# Matching a wanted electron affinity among films with (100) faces

Goal: find which of 8 films with (100) faces has an electron affinity of 4.17 eV, within 0.03 eV. Candidates are calculated one at a time with PBEsol in GPAW 26.7.0. Earlier calculations have already provided the band gap of every candidate:

| candidate | crystal structure | film | band gap (eV) |
|---|---|---|---|
| Cd2TeSe(100) | Pmn2_1 | 8.9 Å | 1.4 |
| Ge2SnPb(100) | Pmn2_1 | 4.4 Å | 0.2 |
| ZnCl2(100) | Pna2_1 | 12.8 Å | 3.2 |
| Zn5Te4Se(100) | Imm2 | 8.5 Å | 1.8 |
| GePbSeS(100) | Pmn2_1 | 6.1 Å | 0.4 |
| YMnO3(100) | Pnma | 5.6 Å | 1.0 |
| Cu2GeSe2S(100) | Cmc2_1 | 11.5 Å | 0.5 |
| LaCuTeO(100) | P4/nmm | 10.3 Å | 1.1 |

Earlier results for films with (100) faces show that those with a larger band gap mostly have a smaller electron affinity. This guides the choice. The first calculation, for Zn5Te4Se(100), gives 3.43 eV. This is too low, so next is a crystal with a smaller band gap: YMnO3(100), with 1.0 eV. It gives 3.92 eV. A straight line through the last two results meets the target at a band gap of about 0.6 eV, so we calculate Cu2GeSe2S(100), the nearest remaining at 0.5 eV, and get 4.30 eV. With all three runs done, the search has not reached its target of 4.17 eV. The band gap sought should fall between 0.5 eV and 1.0 eV, as the results and the search rule indicate, but the untried candidates all lie outside that range. The closest value, 4.30 eV, belongs to Cu2GeSe2S(100).